Using LDA in VASP, we searched for the pressure giving a lattice parameter a of 3.55 Å for GeSn6C5 (P3m1), to within 0.01 Å. The search was limited to the settings for which runs were possible, namely 0, 2, 4 and 8 GPa.

Starting at 0 GPa, we obtained 3.59 Å. So far the value had been too high. As pressure usually shortens the lattice parameters, the search continued at 4 GPa, where the result was 3.55 Å. This was within the tolerance, and the search ended after two runs.